This search covers 10 crystals that contain sulfur. The goal is a maximum zone-centre phonon frequency without LO shift of 277.54 cm⁻¹ within 9.00 cm⁻¹, and candidates are calculated one after another using PBEsol in the unnamed plane-wave code. The mean nearest-neighbour distances of the candidates, known from earlier calculations, are as follows:

| candidate | mean nearest-neighbour distance (Å) |
|---|---|
| Zn2CdHgS4 (R3m) | 2.388 |
| Cu2PbS2 (I4/mmm) | 2.516 |
| HfTiS4 (P2_1/m) | 2.466 |
| Y2Si2S7 (C2/m) | 2.222 |
| MgZn3SeS3 (R3m) | 2.360 |
| GdS (rock salt) | 2.762 |
| Zn3HgS4 (P-4m2) | 2.350 |
| Zn3Hg3Se2S4 (P3m1) | 2.422 |
| CsInS2 (I4/mcm) | 2.737 |
| LiCSN (R3m) | 1.478 |

Among crystals that contain sulfur, a larger mean nearest-neighbour distance has mostly gone with a lower maximum zone-centre phonon frequency without LO shift in earlier results, and this guides which candidate to try next.

Run 1: Zn2CdHgS4, giving 331.04 cm⁻¹.

Since the value is too high, the next choice is Zn3Hg3Se2S4, whose mean nearest-neighbour distance of 2.422 Å is larger. It yields 323.57 cm⁻¹.

Too high. We move to a crystal with a larger mean nearest-neighbour distance, namely Cu2PbS2 (2.516 Å), which gives 290.51 cm⁻¹.

That is above the target, so the next candidate should have a larger mean nearest-neighbour distance: CsInS2, whose mean nearest-neighbour distance is 2.737 Å. It gives 325.46 cm⁻¹.

The rule of thumb failed for CsInS2, whose result moved away from the target. Mean nearest-neighbour distance is only part of the picture, and the search goes on. To bring the value down toward the target, we try a larger mean nearest-neighbour distance. GdS, at 2.762 Å, gives 281.96 cm⁻¹.

This is close enough to the target, and the search among the candidates ends here after five runs.